## Finding the pressure at which BeTe (zinc blende) reaches a chosen minimum direct gap

This part asks at which pressure the minimum direct gap of BeTe (zinc blende) comes to 2.85 eV, with a tolerance of 0.06 eV. To answer this, calculations were run with r2SCAN in the unnamed plane-wave code. No settings other than -2, -1, 0, 3, 7, 15, 30, 50, 75 and 100 GPa can be used in the calculations.

The value at -1 GPa, the first setting tried, is 4.06 eV. Because the result is too high and the direction is not yet known, a second run is made at -2 GPa. This gives 4.07 eV.

A straight line through the last two runs reaches the target at about 120.0 GPa. The nearest setting available is 100 GPa, which gives 2.89 eV. Since this lies within the tolerance, no further runs are needed.